Crystals that contain hafnium: selection by formation energy

Target: formation energy of −2.80 eV/atom, tolerance 0.10 eV/atom, among 10 crystals that contain hafnium. Formation energy is computed per candidate, using SevenNet-l3i5 in SevenNet. Available beforehand: mean atomic mass for every candidate.

```
candidate           mean atomic mass (u)
HfTiO4 (P4/mmm)                    48.39
Ba3ZrHfSnO9 (Amm2)                 62.96
ZrHfTi2O8 (Pm)                     41.12
Hf2Ag (Cmmm)                      154.95
HfNbNi2 (P4/mmm)                   97.20
HfMo2C3 (P-3m1)                    67.74
Hf2TiN2O (I4/mmm)                  74.81
ZrHfTiNbO8 (P2)                    44.87
HfSi2 (Cmcm)                       78.22
Zr3Hf2S10 (C2/m)                   63.42
```

Earlier results on crystals that contain hafnium show a trend: where mean atomic mass is higher, formation energy is mostly higher. Candidates are chosen with this in mind. HfTiO4 is run first and gives −3.08 eV/atom. Result too low. Next candidate Ba3ZrHfSnO9, mean atomic mass 62.96 u, higher than before. Result −2.94 eV/atom. The last two points, joined by a straight line, reach the target at mean atomic mass ≈ 77.53 u. Next HfSi2 (78.22 u): −0.57 eV/atom. Straight-line estimate for mean atomic mass: 63.86 u. Of the remaining crystals, Zr3Hf2S10 (63.42 u) comes closest. Result −1.33 eV/atom. Search closed without a match. From the results so far and the selection rule, the wanted crystal should have a mean atomic mass between 62.96 u and 63.42 u, but none of the untried candidates falls in that range. Closest result: −2.94 eV/atom for Ba3ZrHfSnO9.